## Ga2InAs3 (I-4m2): determination of the biaxial strain in the (001) plane that yields a specified mean nearest-neighbour distance

This section determines the biaxial strain in the (001) plane required for Ga2InAs3 (I-4m2) to reach a mean nearest-neighbour distance of 2.511 Å within 0.002 Å. All runs were performed in GPAW at the PBEsol level. Calculations are available only at -1.2, 0, +1.2 and +2.4 %.

The first run, at 0 %, gave 2.499 Å.

As the result is too low and stretching a crystal usually moves its atoms apart, the search was moved accordingly. With +2.4 %, 2.521 Å was obtained.

From a straight line through the last two points, the target is expected at approximately +1.3 %, so the nearest available setting, +1.2 %, was used next, giving 2.510 Å.

This is within the tolerance of the target, and the search was ended after three runs.